In this section, 17 aluminium-doped crystals were searched for one with a substitution energy of 2.6 eV to within 0.2 eV. The runs were made one after another with PBE in the unnamed plane-wave code.

Values of the change in volume per atom, known for each candidate from earlier work, are given in the table below.

```
candidate   crystal structure                      defect  change in volume (%)
SiGe                     Iba2  Al-doped, cell of 32 atoms                   0.0
Si2Ge2Sn                  R3m  Al-doped, cell of 30 atoms                   0.1
Na2CoSnO4                C2/m  Al-doped, cell of 32 atoms                  -0.8
Si5Ge3Sn6                  Cm  Al-doped, cell of 28 atoms                  -1.7
GeSn2C                     Cm  Al-doped, cell of 36 atoms                  -1.8
ZnAgPt2                P4/mmm  Al-doped, cell of 32 atoms                  -0.8
Si7Ge2C                    Cm  Al-doped, cell of 40 atoms                   0.2
BN                zinc blende  Al-doped, cell of 54 atoms                   2.7
Ti3VSi2Ge2               Pmmm  Al-doped, cell of 32 atoms                  -0.4
Mn2HgSn                  Pmmm  Al-doped, cell of 32 atoms                  -1.7
TiNiO3                    R-3  Al-doped, cell of 40 atoms                  -0.6
NiGe                     Pnma  Al-doped, cell of 32 atoms                  -0.3
ZnCuO2                  P-4m2  Al-doped, cell of 32 atoms                  -0.7
Sc2GeTe4                I-4m2  Al-doped, cell of 35 atoms                  -0.5
In2Ni3S2                 R-3m  Al-doped, cell of 28 atoms                  -1.7
Y2O3                    P-3m1  Al-doped, cell of 45 atoms                  -0.3
MgGeP2                 Pna2_1  Al-doped, cell of 32 atoms                   0.0
```

The selection was guided by earlier results for aluminium-doped crystals, in which the substitution energy was mostly higher where the change in volume per atom was larger.

Starting with Al-doped Si2Ge2Sn, the calculation gave -0.1 eV. The result fell short of the target, and a candidate with a larger change in volume per atom was chosen, Al-doped BN at 2.7 %. This gave 2.6 eV. With this, the crystal in question had been found, and the search concluded.